Matching a target transverse speed of sound within a set of crystals of three elements

The question is which of 15 crystals of three elements has a transverse speed of sound of 1.9 km/s, within 0.1 km/s. The transverse speed of sound is calculated for one candidate at a time with PET-OMAD-S in UPET. Here is the mean atomic mass of every candidate, which is already available.

```
candidate                  mean atomic mass (u)
MgPb2Se3 (P-3m1)                            113
CaMg2Sb2 (P-3m1)                             66
WSb2O6 (Aea2)                                58
LiAlO2 (R-3m)                                16
RbW2O6 (Fm-3m)                               61
Ga2SbP (I-42d)                               73
Ba3Ge7Pb2 (C2/m)                            111
RbZnF3 (cubic perovskite)                    42
Sn2AsP (P4/mmm)                              86
KAg3Cl4 (Pm-3m)                              63
WSi3O8 (Cmmm)                                33
Ta2Al5Cu (P4/mmm)                            70
Sr3CaTe4 (Pm-3m)                            102
In3Sb2As (I-4m2)                            110
Cs4ClF3 (Pm-3m)                              78
```

For crystals of three elements, earlier results show that those with a higher mean atomic mass mostly have a lower transverse speed of sound. That helps decide which candidate to try next.

First up is RbW2O6, and its transverse speed of sound is 4.2 km/s. The value is above the target. A crystal with a higher mean atomic mass is needed, so I took MgPb2Se3 (mean atomic mass of 113 u), and it gives 1.9 km/s. This crystal matches the target within tolerance, which ends the search.